Which of 11 crystals that contain aluminium has a formation energy of −0.5837 eV/atom within 0.0900 eV/atom? To answer this, candidates were calculated one after another using PBE as implemented in VASP. The mean nearest-neighbour distance of each candidate, as known from earlier calculations, is listed in the table below.

```
candidate           mean nearest-neighbour distance (Å)
HfAl2PbO6 (P-3m1)                                1.9426
KHf2AlS5O (Amm2)                                 2.3069
Sc2AlN3 (Immm)                                   2.1413
ScAl3O6 (P-3m1)                                  1.9089
Al3InSb2As2 (Cmm2)                               2.5868
Sc3AlC (Pm-3m)                                   2.4430
AlGa3AsP3 (Amm2)                                 2.3933
SrAl4 (I4/mmm)                                   2.8051
Ti2TaAlW4 (P4/mmm)                               2.7565
AlGa2P3 (Cm)                                     2.3805
Ti3Cr3Al2C4 (P3m1)                               2.1583
```

The choice of the next candidate draws on earlier results for crystals that contain aluminium, in which a larger mean nearest-neighbour distance was mostly accompanied by a higher formation energy.

The calculation for Sc2AlN3, the first candidate, gives −1.5799 eV/atom. The value lies below the target. The next candidate, Sc3AlC, has a larger mean nearest-neighbour distance of 2.4430 Å and yields −0.6214 eV/atom. Its value matches the target of −0.5837 eV/atom within the tolerance, so this is the crystal being looked for.